## A search of crystals that contain potassium for a given minimum direct gap

Among 12 crystals that contain potassium, one with a minimum direct gap of 4.801 eV, within 0.100 eV, is sought. Calculations use HSE06@PBE in GPAW, one candidate per run. All structures had been relaxed with r2SCAN before these calculations. Known mean atomic mass for all candidates is listed below.

```
candidate           mean atomic mass (u)
K2Zn6O7 (P4_2/mnm)                    39
K2InBO4 (F-43m)                       33
KSn2Br5 (I4/mcm)                      85
KN3 (P4/mmm)                          20
KYHf2O6 (P4/mmm)                      58
K2GeBr6 (Fm-3m)                       70
K3NaW2O6 (P-3)                        50
KPt2S3 (R-3m)                         88
K2CO3 (P2_1/c)                        23
K2GeSnBr6 (Pm)                        75
KAuCl4 (P2_1/c)                       63
K2AgBiCl6 (Fm-3m)                     61
```

For crystals that contain potassium, earlier results link a higher mean atomic mass to a smaller minimum direct gap in most cases. This trend guides which candidate comes next.

Candidate one, K2GeBr6, yields 1.539 eV. To raise the value, KN3 (mean atomic mass 20 u, so lower) is tried: 4.822 eV. With this result inside the tolerance, this crystal is the answer. The search ends.